Which of 15 crystals that contain selenium has a density of 4.816 g/cm³, within 0.100 g/cm³? The density is calculated with MACE-MPA-0 in MACE, one candidate at a time.

Already known for all candidates is the mean atomic mass, listed here:

| candidate | structure | mean atomic mass (u) |
|---|---|---|
| Sb2Se3 | Pnma | 96 |
| ZnCdSeS | Pmm2 | 72 |
| Ge2BiSbSe5 | Cm | 97 |
| Mg3SeS2 | I-4m2 | 36 |
| CaHgGeSe3 | P-6 | 92 |
| BaCd3Se4 | Pm-3m | 99 |
| SrZrSeO2 | P4/mmm | 58 |
| MgSnPbSe3 | P3m1 | 98 |
| SnPb4Se5 | R-3m | 134 |
| Pb3SeO2 | I4/mmm | 122 |
| ZrHf2TiSe8 | C222 | 94 |
| Mg3HgSe2S2 | P3m1 | 62 |
| Cd2HgTe2Se | I-4m2 | 127 |
| Ge3SeS2 | Immm | 60 |
| Sn2SeS3 | Imm2 | 69 |

For crystals that contain selenium, mean atomic mass and density mostly rise together in earlier results. A higher mean atomic mass thus points to a higher density. This rule is limited to crystals that contain selenium. First comes Mg3SeS2. The calculated density is 2.429 g/cm³. Below target. We move to a higher mean atomic mass and calculate Sn2SeS3, at 69 u. This gives 4.595 g/cm³. The last two results, joined by a straight line, suggest a mean atomic mass of about 72 u. Next is ZnCdSeS, whose mean atomic mass of 72 u comes nearest. It gives 4.827 g/cm³. This is within the tolerance. The search is complete.